Search among crystals of two elements for a chosen transverse speed of sound

Which of 11 crystals of two elements has a transverse speed of sound of 1.6 km/s, within 0.1 km/s? The transverse speed of sound is calculated for one candidate at a time with BEEF-vdW in VASP. For each candidate, the volume per atom is known from earlier calculations. The values follow.

```
candidate	volume per atom (Å³)
TaPd (P4/mmm)	16.57
TiAl (P4/mmm)	16.16
SnO2 (I-42d)	22.67
Ti3Cu (Pm-3n)	15.67
VMo (CsCl type)	14.54
PtSe (rock salt)	18.98
PtS (rock salt)	16.41
TaPt (P4/mmm)	16.56
FeSn (CsCl type)	15.44
TaRh (P4/mmm)	16.05
TiNi3 (Cu3Au type)	11.89
```

For crystals of two elements, the transverse speed of sound mostly falls as the volume per atom rises. Earlier results show this. The choice of the next candidate follows it.

TiAl is calculated first. It gives 4.3 km/s.

This is too high. A crystal with a larger volume per atom is next: SnO2, with 22.67 Å³. It gives 1.2 km/s.

This is too low. A crystal with a smaller volume per atom is next: PtSe, with 18.98 Å³. It gives 1.6 km/s.

This crystal is the match. The search took three runs.